Using PET-OMAD-S in UPET, runs on NaYS2 (R-3m) are made at several values of pressure until the density comes to 3.435 g/cm³, within 0.006 g/cm³. Calculations could be carried out only at the following settings: 0, 0.5, 1 and 2 GPa.

Starting at 0 GPa, the calculation yielded 3.308 g/cm³. Since the value so far is too low and pressure raises the density, the search continued with 1 GPa. This run gave 3.371 g/cm³. According to a linear estimate based on the last two runs, the target lies at about 2.02 GPa. The nearest possible setting is 2 GPa, and it gave 3.432 g/cm³. The result agrees with the target of 3.435 g/cm³ within the tolerance, so no further runs are needed. The search took three runs.

All runs mentioned so far are summarised below, in the order they were made.

| pressure (GPa) | density (g/cm³) |
|---|---|
| 0 | 3.308 |
| 1 | 3.371 |
| 2 | 3.432 |